# A computational search of crystals that contain aluminium for a specified minimum direct gap

Which of 10 crystals that contain aluminium has a minimum direct gap of 7.3 eV, within 0.1 eV? We calculate the minimum direct gap one candidate at a time with r2SCAN in VASP 6.6.1.

For each candidate, the mean nearest-neighbour distance is known from earlier calculations and is listed below.

| candidate | structure | mean nearest-neighbour distance (Å) |
|---|---|---|
| Al4Sb3P | Pmm2 | 2.531 |
| MgAl2N2F2 | F-43m | 1.959 |
| Al5As4P | Cm | 2.424 |
| LaAlInN3 | P3m1 | 2.281 |
| AlInCu2O4 | C2/m | 1.893 |
| Sc4Al3N7 | R3m | 2.143 |
| TaNbAl2O8 | Cm | 1.861 |
| AlNO4 | I-4 | 1.439 |
| MgAlNO | Pmc2_1 | 1.880 |
| LuAlGa2S6 | R3 | 2.378 |

Earlier results for crystals that contain aluminium show that a larger mean nearest-neighbour distance mostly goes with a smaller minimum direct gap, which guides the choice of candidates.

For LuAlGa2S6, the first candidate, the minimum direct gap comes out as 1.6 eV. This is too low, so a crystal with a smaller mean nearest-neighbour distance follows: TaNbAl2O8, with 1.861 Å. It gives 4.3 eV. To raise the result, the search moves to a smaller mean nearest-neighbour distance with AlNO4 (1.439 Å), which gives 7.3 eV. No further candidates need to be examined, since this crystal meets the tolerance.